For WSiGe (Cm), we search for the share of W replaced by Ta that yields a lattice parameter b of 3.3250 Å, allowing a deviation of 0.0020 Å. Each trial is a calculation with MACE-MPA-0 in MACE 0.3.16. A run is possible at each of 0, 25, 50, 75 and 100 %, and these are the only settings we can use.

Starting at 25 %, we obtain 3.2856 Å.

Because the value falls short of the target and one point alone does not reveal the trend, we add a run at 50 %, which yields 3.3198 Å.

The last step went the right way but not far enough, so the next run is at 75 %, further on. It gives 3.3250 Å.

This meets the target of 3.3250 Å within the tolerance, and so the search is finished.